## Looking among crystals that contain molybdenum for a set formation energy

Aim: among 8 crystals that contain molybdenum, find one with a formation energy of 0.25 eV/atom, within 0.04 eV/atom. Candidates are calculated one by one with PBE in VASP. The table lists the mean atomic mass of each candidate, which is already known.

```
candidate  structure  mean atomic mass (u)
VMoN2       P6_3/mmc                 43.73
NaAlMo2O8         P2                 30.82
Nb2WMo2         Fmm2                112.31
Ti2WMoCN        Pmm2                 66.92
Al10WMo         P312                 45.80
TiCu2Mo       Pmn2_1                 67.73
MoGe3          Pm-3n                 78.46
Ta2VMoSi8     P4/mmm                 61.12
```

Earlier results suggest a rule for crystals that contain molybdenum. Those with a higher mean atomic mass mostly show a higher formation energy, and the next candidate is picked accordingly.

The search starts with Al10WMo, whose formation energy comes out at -0.20 eV/atom. Below the target, so the search moves to a higher mean atomic mass. Ta2VMoSi8, with 61.12 u, gives -0.42 eV/atom. The result for Ta2VMoSi8 moved away from the target, against the rule of thumb. So mean atomic mass is not all that counts. The search continues. Since the value is too low, MoGe3 is chosen for its higher mean atomic mass of 78.46 u. Its result is 0.26 eV/atom. This is the crystal in question, and the search ends.